Screening crystals of space group R-3m for a chosen minimum direct gap

The problem is to find which of 12 crystals of space group R-3m has a minimum direct gap of 6.8 eV, within 0.1 eV. The minimum direct gap is calculated with mBJ in VASP 6.6.1, for one candidate at a time. It should be mentioned that the crystal structures had been relaxed with r2SCAN before these values were calculated. For all candidates, the mean atomic mass is known in advance. The values are as follows.

```
candidate   mean atomic mass (u)
ScAuS2                     76.51
Ca2HgB2O6                  36.21
Zn2AlGa3O8                 35.35
Ba2HgB2O6                  53.90
Sr2HgB2O6                  44.86
Cs2LiInCl6                 60.03
LaTlSe2                   125.31
TiSn3S8                    55.04
MgZnO2                     30.42
K2CaC2O6                   21.66
Si5PbN8                    32.83
TiRuBi2O6                  66.29
```

Since earlier results for crystals of space group R-3m show that a higher mean atomic mass mostly accompanies a smaller minimum direct gap, we let the mean atomic mass guide the choice.

The search starts at Cs2LiInCl6, whose calculated minimum direct gap is 4.8 eV. As the result is too low, we proceed to Si5PbN8, whose mean atomic mass of 32.83 u is lower. The calculation gives 2.1 eV. The result for Si5PbN8 does not follow the expected tendency, moving away from the target. We conclude that the mean atomic mass is not all that counts and carry on. Since the value is too low, the next candidate should have a lower mean atomic mass. We choose K2CaC2O6 (21.66 u), which gives 6.8 eV. For K2CaC2O6 we obtain 6.8 eV, which satisfies the condition. This concludes the search after three runs.